Locating a desired band gap among crystals that contain germanium

I searched 12 crystals that contain germanium for a band gap of 3.885 eV within 0.200 eV. The band gap of each candidate was computed individually with LDA in VASP.

Earlier calculations give the mean nearest-neighbour distance for every candidate, as shown below.

```
candidate,mean nearest-neighbour distance (Å)
TaAlGe2O8 (I-4m2),1.7733
HfGeO4 (I-4m2),1.9132
Zn2SiGeP4 (I-4),2.2763
Si11Ge (C2),2.3454
LaSiGe (P6_3/mmc),2.7074
GeSe (R3m),2.6672
GePbSe3 (Cm),2.5489
ZrGeO4 (P2_1),1.8941
Ni3PtGe4 (Pmc2_1),2.3401
ThGeO4 (I4_1/a),1.8842
MgZnGe2O6 (R3),1.8873
Si5Ge2Pb5 (P3m1),2.5838
```

In earlier results for crystals that contain germanium, those with a larger mean nearest-neighbour distance mostly had a smaller band gap. I relied on this when choosing the next candidate.

A first calculation for Ni3PtGe4 gave 0.000 eV. To bring the value up, I chose TaAlGe2O8, whose mean nearest-neighbour distance is smaller at 1.7733 Å. Its result was 3.827 eV. With this result inside the tolerance, this crystal is the one sought, found after two runs.